# The minimum optical phonon frequency of CdTe (zinc blende) as a function of biaxial strain in the (001) plane

At what biaxial strain in the (001) plane would the minimum optical phonon frequency of CdTe (zinc blende) reach 128.44 cm⁻¹, within 0.40 cm⁻¹? Calculations with PBE in GPAW 26.7.0 were used to find out. Only a fixed set of settings was available for the simulations: -2.4, -1.2, +1.2 and +2.4 %.

A first calculation at +2.4 % yielded 125.21 cm⁻¹. An extreme setting opened the search and produced a value below the target. The next step therefore went the only way left, to −1.2 %, where the result was 132.71 cm⁻¹.

According to a linear estimate from the last two points, the target lay at about +0.8 %. The run at +1.2 %, the nearest setting, gave 128.17 cm⁻¹. With that, the target of 128.44 cm⁻¹ was met, and the search stopped.

The table that follows records all the runs in the order they took place.

| strain (%) | min. optical phonon at Γ (cm⁻¹) |
|---|---|
| 2.4 | 125.21 |
| −1.2 | 132.71 |
| 1.2 | 128.17 |